### Searching among crystals of two elements for a crystal with a chosen Young's modulus

The aim is to find which of 14 crystals of two elements has a Young's modulus of 138.44 GPa, within 7.00 GPa, calculating one candidate at a time with PW91 in SIESTA.

Listed here is mean nearest-neighbour distance for the candidates, as found in earlier calculations.

| candidate | structure | mean nearest-neighbour distance (Å) |
|---|---|---|
| CdS | zinc blende | 2.5530 |
| MgTe | rock salt | 3.0039 |
| YGa2 | P6/mmm | 2.6903 |
| NbH2 | fluorite | 1.9751 |
| InP | wurtzite | 2.5885 |
| CdSe | zinc blende | 2.6681 |
| CdSe | wurtzite | 2.6671 |
| ZrCu | CsCl type | 2.8201 |
| ZrAs | rock salt | 2.7436 |
| BP | wurtzite | 1.9799 |
| Ge5C3 | P-43m | 2.1190 |
| YS | rock salt | 2.7664 |
| Ga2Pt | antifluorite | 2.6127 |
| LaAg | CsCl type | 3.2854 |

For crystals of two elements, earlier results indicate that Young's modulus mostly falls where mean nearest-neighbour distance is larger. The search uses this to pick candidates. A first calculation on CdSe (zinc blende) yields 39.86 GPa. Too low. Next is Ge5C3, whose mean nearest-neighbour distance of 2.1190 Å is smaller, with a result of 212.77 GPa. Since the result is too high, CdS is chosen next for its larger mean nearest-neighbour distance of 2.5530 Å, and it gives 46.40 GPa. After three runs, the search has not found the wanted crystal. The results so far, together with the rule that guided the search, place its mean nearest-neighbour distance between 2.1190 Å and 2.5530 Å, yet none of the untried candidates falls in that range. The closest result came from Ge5C3, with 212.77 GPa.